### The in-plane stress of HfC (rock salt) as a function of biaxial strain in the (001) plane

We seek the biaxial strain in the (001) plane that brings the in-plane stress of HfC (rock salt) to −3.454 GPa. The tolerance is 0.600 GPa. Calculations use PBEsol in VASP 6.6.1. Calculations are available only at -1, -0.5, +0.5 and +1 %.

We start at +1 %. This gives 5.776 GPa. Because more stretching needs more tensile stress, a result that is too high points to +0.5 %. That setting gives 2.975 GPa.

Drawing a straight line through the last two results points to about −0.65 %. At the nearest setting, −0.5 %, the result is −3.160 GPa. This value is close enough to −3.454 GPa. The search is complete after three runs.

All runs described above are listed below in order.

```
strain (%)  in-plane stress (GPa)
1                           5.776
0.5                         2.975
−0.5                       −3.160
```